# Pressure and the lattice parameter b of Si6SnC3 (Cm)

The pressure is sought at which the lattice parameter b of Si6SnC3 (Cm) comes to 2.7896 Å, to within 0.0030 Å. Runs use PBEsol with the unnamed code. The entries for this crystal cover 0, 3, 6 and 9 GPa and no other settings.

A first calculation at 0 GPa yields 2.8563 Å. The last result is too high. As pressure usually shortens the lattice parameters, the next candidate is 6 GPa, whose run gives 2.8091 Å. Drawing a straight line through the last two runs puts the target near 8.5 GPa. The closest available setting is 9 GPa, which gives 2.7887 Å. This is within the tolerance of the target, and the search ends after three runs.